**Tuning the strain normal to the plane of Si3Sn2 (Imm2) by biaxial strain in the (100) plane**

We search for the biaxial strain in the (100) plane that brings the strain normal to the plane of Si3Sn2 (Imm2) to 0.47 %. The tolerance is 0.10 %. All runs use MACE-MPA-0 in MACE 0.3.16. Runs are possible only at -1, -0.5, +0.5 and +1 %.

The first run, at -1 %, gives 1.06 %. So far the result is too high. Since a crystal that is stretched in a plane usually gets thinner across it, the next run uses +0.5 %. The result is -0.50 %. A straight line through the two latest points suggests -0.43 %. Running at -0.5 %, as close as the settings allow, gives 0.53 %. This is within the tolerance of the target, 0.47 %. The search ends here, after three runs.